Calculations with WC in FLEUR MaX-R8.1 are used to find, among 8 crystals that contain copper, one whose effective hole mass equals 0.494 mₑ within 0.030 mₑ. One candidate is calculated at a time. All calculations start from structures previously relaxed with PBEsol.

The table below lists, for each candidate, the minimum direct gap obtained in earlier calculations.

```
candidate   structure  minimum direct gap (eV)
NaCuS          P4/nmm                     0.34
BaCuSeF        P4/nmm                     1.33
CuAsS2           P3m1                     0.81
Cs2CuBiF6       Fm-3m                     1.56
NbCu3Te3Se        R3m                     1.41
CuAg3S2          Ibam                     1.31
BaCuTeF        P4/nmm                     0.84
VCu3Se4         P-43m                     1.21
```

The search draws on a tendency seen in earlier results for crystals that contain copper, where those with a larger minimum direct gap mostly also have a larger effective hole mass. The first candidate is Cs2CuBiF6, with an effective hole mass of 1.221 mₑ. The value is above the target. Next comes a crystal with a smaller minimum direct gap: CuAsS2, at 0.81 eV. Its result is 0.323 mₑ. A straight line through the last two results puts the target at a minimum direct gap of about 0.95 eV. Of the remaining candidates, BaCuTeF comes nearest (0.84 eV) and gives 0.474 mₑ. The search therefore ends with this crystal, having required three runs in total.